In this search, the setting that changes is the strain along [010] under uniaxial stress, and the goal is a mean nearest-neighbour distance of 2.893 Å for Ba3SrI4O2 (Cm), within 0.001 Å. All runs use PBE in VASP 6.6.1. It helps to keep in mind that the calculations cover just -3.6, -2.4, -1.2 and 0 %, and nothing beyond these settings.

We begin at 0 %, which gives 2.897 Å. With the current result too high, physics offers a clear hint: stretching a crystal usually moves its atoms apart. Following that hint, the search moves to -2.4 %, which gives 2.888 Å. A linear estimate from the last two runs puts the target near -1.1 %. The nearest setting we can use is -1.2 %, and it yields 2.893 Å. With this, the target of 2.893 Å is met within the tolerance, and no further runs are needed.